# Screening crystals that contain tellurium for a target band gap

The task is to find, among 9 crystals that contain tellurium, a crystal whose band gap is 0.54 eV within 0.10 eV. Each candidate is calculated in turn with G0W0@PBEsol, using VASP. All geometries were taken from earlier relaxations with PBE. The table lists the candidates together with their mean atomic masses, which are already known.

```
candidate     structure  mean atomic mass (u)
Y2MgTe4           P-6m2                 101.8
Pb2TeSe          P4/mmm                 155.2
K2Te       antifluorite                  68.6
Zn2TeSe            P3m1                  84.3
La2TeO6             R-3                  55.7
GeTe          rock salt                 100.1
KScTeS              R3m                  60.9
BeTe           wurtzite                  68.3
Li2Te      antifluorite                  47.2
```

Earlier results for crystals that contain tellurium show that those with a higher mean atomic mass mostly have a smaller band gap. We use this to guide the choice. Take BeTe first. Its calculated band gap is 3.02 eV. The result is above the target. The next candidate should have a higher mean atomic mass, and Y2MgTe4, at 101.8 u, gives 2.04 eV. From a linear estimate, a mean atomic mass of about 153.1 u should hit the target. Of the remaining crystals, Pb2TeSe is closest at 155.2 u, and its result is 0.50 eV. That matches the target of 0.54 eV, so this crystal is the one sought.